The task is to find, among 10 crystals of space group R32, one whose elastic constant C11 is 235 GPa within 10 GPa. Candidates are calculated one by one with SevenNet-0, using SevenNet.

For every candidate the formation energy is already known from earlier calculations. The table below collects these values.

```
candidate    formation energy (eV/atom)
YAlO3                           -3.1251
Ba3Cu3SiGe2                     -0.3669
Sr3EuSi8                        -0.3945
SrY2B2O7                        -2.9789
ScGaO3                          -2.6779
ScInO3                          -2.5614
ScAlO3                          -3.2530
Co5Pd                            0.0418
MgGeO3                          -2.1022
ZnSnO3                          -1.5442
```

For crystals of space group R32, earlier results link a higher formation energy to a lower elastic constant C11 in most cases. The choice of the next candidate follows this rule. We begin with ScGaO3, which gives 316 GPa. With the last value too high, ZnSnO3 is taken next, as its formation energy (-1.5442 eV/atom) is higher. The calculation yields 235 GPa. That matches the target of 235 GPa within the tolerance, so this is the crystal that was looked for.